## Searching crystals of space group P2/m for a target Debye temperature

The question is which of 9 crystals of space group P2/m has a Debye temperature of 292.41 K, within 10.00 K. We calculate the Debye temperature for one candidate at a time, with MACE-MPA-0 in MACE.

Earlier calculations already give the mean nearest-neighbour distance for every candidate. These values are collected in the following table.

| candidate | mean nearest-neighbour distance (Å) |
|---|---|
| Al2CoCu | 2.5222 |
| CoNi3Sn4 | 2.5901 |
| ScAl2InN4 | 2.1273 |
| NaLiNi2O4 | 1.9949 |
| Hf2VN3 | 2.1857 |
| Co3CuTe4 | 2.6276 |
| Ti3TaO8 | 1.9650 |
| HfMoTe2Se2 | 2.6691 |
| In4Co7Au | 2.5794 |

To guide the choice, we rely on a trend seen in earlier results for crystals of space group P2/m: where the mean nearest-neighbour distance is larger, the Debye temperature is mostly lower.

Run 1: Ti3TaO8, which gives 568.51 K. Since we are above the target, we move to a larger mean nearest-neighbour distance. Al2CoCu, at 2.5222 Å, gives 453.06 K. We are above the target and go to a larger mean nearest-neighbour distance: the calculation for HfMoTe2Se2, with a mean nearest-neighbour distance of 2.6691 Å, yields 173.96 K. Linear estimate from the last two points: a mean nearest-neighbour distance of about 2.6068 Å. The closest remaining candidate is CoNi3Sn4, at 2.5901 Å, and it yields 289.22 K. This is within tolerance: CoNi3Sn4, with 289.22 K (target 292.41 K, four runs in total).